**Screening crystals of four elements by maximum zone-centre phonon frequency without LO shift**

Among 9 crystals of four elements, which one has a maximum zone-centre phonon frequency without LO shift of 207.06 cm⁻¹ (within 20.00 cm⁻¹)? We compute candidates singly with MACE-MPA-0 in MACE 0.3.16. For each candidate, the mean atomic mass is already known:

| candidate | structure | mean atomic mass (u) |
|---|---|---|
| SrGaSnH | P3m1 | 69 |
| MnPdPtRu | Pmmm | 114 |
| CaHgGeSe3 | P-6 | 92 |
| TaFePb2O6 | I4/m | 75 |
| ScAlCu2O4 | P2/m | 33 |
| TaWMo2C4 | P3m1 | 76 |
| Ca2TiPbO6 | P4/mmm | 43 |
| AlInSbAs | R3m | 85 |
| BaZrAl2O6 | I-42m | 38 |

To choose candidates, we use a trend from earlier results: among crystals of four elements, a higher mean atomic mass mostly comes with a lower maximum zone-centre phonon frequency without LO shift. The first candidate is CaHgGeSe3, and its maximum zone-centre phonon frequency without LO shift comes out as 272.35 cm⁻¹. The result exceeds the target. Next comes MnPdPtRu, whose mean atomic mass is higher at 114 u, and it yields 193.14 cm⁻¹. The result satisfies the target 207.06 cm⁻¹, so the search ends here. It takes two runs.